# Adjustment of the share of Hg replaced by Mg for a chosen density of HgTe (zinc blende)

To find the share of Hg replaced by Mg that gives HgTe (zinc blende) a density of 6.660 g/cm³ within 0.200 g/cm³, I ran a series of r2SCAN calculations with VASP. Only a fixed set of settings could be run, namely 0, 25, 50, 75 and 100 %.

A first run at 50 % resulted in 5.760 g/cm³. As the result was below the target and its direction of change was not yet known, I tried 0 % next and obtained 7.657 g/cm³.

The last two runs, joined by a straight line, point to about 26 %. I therefore calculated at 25 % and obtained 6.724 g/cm³. Since this value lies within the tolerance, no further runs were needed, and the search took three runs in total.